Among 10 crystals that contain scandium, the one with a density of states near the Fermi level of 1.205 states/eV per atom, within 0.040 states/eV per atom, was sought. The density of states near the Fermi level was calculated for one candidate at a time with PBE in Quantum ESPRESSO 7.5.

The volume per atom of each candidate, as known from earlier calculations, is listed in the following table.

| candidate | structure | volume per atom (Å³) |
|---|---|---|
| YSc | R-3m | 28.373 |
| ScAg2 | I4/mmm | 19.013 |
| Sr2ScVO6 | P4/mmm | 12.638 |
| ScNi2Si2 | I4/mmm | 13.995 |
| MgSc | CsCl type | 23.291 |
| Sc2CN | R-3m | 12.155 |
| ScZrTaV | Pmm2 | 19.232 |
| ScAlAs2 | R-3m | 19.695 |
| Sc2InNi2 | P4/mbm | 17.222 |
| ScV4N5 | P4/mmm | 15.457 |

For crystals that contain scandium, earlier results indicate that the density of states near the Fermi level is mostly higher where the volume per atom is larger. This was taken into account when the candidates were chosen.

The calculation for Sr2ScVO6, taken first, gave 0.115 states/eV per atom. A crystal with a larger volume per atom was needed after this low value, and MgSc, at 23.291 Å³, was calculated, giving 1.228 states/eV per atom. With this, the sought crystal was found after two runs in total.